Solution: a crystal among crystals of space group I-4m2 with a set elastic constant C11

Problem: find a crystal among 12 crystals of space group I-4m2 with an elastic constant C11 of 99 GPa, within 10 GPa. Method: calculate the elastic constant C11 with MACE-MPA-0 in MACE 0.3.16, candidate by candidate.

Earlier calculations give the formation energy of each candidate, as listed in the table below.

```
candidate,formation energy (eV/atom)
NbAl2Ir,-0.488
Si4Pb,0.243
Mg2HgTe2Se,-0.745
BaFeCoAs2,-0.580
AlNiCu,0.013
SmGa2FeNi,-0.402
GaIn4Sb5,-0.122
LaTaSiGeO8,-2.733
ZrHfTiSiO8,-3.314
Hf4CN,-0.966
CaNiCuP2,-0.707
Cu2PtRh,-0.023
```

Among crystals of space group I-4m2, a higher formation energy mostly goes with a lower elastic constant C11, according to earlier results. We use this to choose the next candidate.

We begin with BaFeCoAs2. Its elastic constant C11 comes out as 143 GPa. This is too high, so the next candidate should have a higher formation energy: Cu2PtRh, with -0.023 eV/atom. It gives 210 GPa. For Cu2PtRh, the value went the wrong way, contrary to the rule of thumb. The formation energy clearly does not decide everything, and we go on. Since the value is too high, we choose Si4Pb, whose formation energy is higher, at 0.243 eV/atom. Its result is 102 GPa. This is the crystal we were looking for, so the search ends here.